From a set of 9 crystals that contain iridium, a crystal with a volume per atom of 14.456 Å³ (tolerance 0.100 Å³) is sought. The calculations are carried out with r2SCAN in VASP, for one candidate at a time.

The following table lists the candidates together with their mean atomic mass, which is already known.

| candidate | structure | mean atomic mass (u) |
|---|---|---|
| HfTlIrRu | F-43m | 169.04 |
| TiIrSi4 | Amm2 | 58.74 |
| NbIr | Pmma | 142.56 |
| TaIr | P4/mmm | 186.58 |
| Rh3Ir | Cu3Au type | 125.24 |
| GaIr | R-3m | 130.97 |
| Co4NiCu2Ir | P2/m | 76.72 |
| Ti2PdIrSi4 | Pm | 63.34 |
| HfIrSb | half-Heusler | 164.16 |

For crystals that contain iridium, previous results show a tendency for the volume per atom to be larger where the mean atomic mass is higher. This is used to guide the search.

The search begins with Rh3Ir, for which the calculated volume per atom is 13.888 Å³. This lies below the target. With its higher mean atomic mass of 130.97 u, GaIr is calculated next and gives 14.356 Å³. This is close enough to the target of 14.456 Å³, and the search concludes with this crystal after two runs.